Take In2BSb3 (P-3m1). Which biaxial strain in the (11-20) plane gives it an in-plane stress of -1.2 GPa, to within 0.2 GPa? We'll find out by running PBEsol in the unnamed code. Runs are possible at -2, -1, +1 and +2 %. That's the full list.

We start at -2 %. That gives -2.2 GPa. So far the value is too low. We know that more stretching needs more tensile stress. So the next setting is -1 %. It gives -1.1 GPa. That is inside the tolerance. We end the search after two runs. Between the runs, an interpolation puts exactly -1.2 GPa near -1.09 %.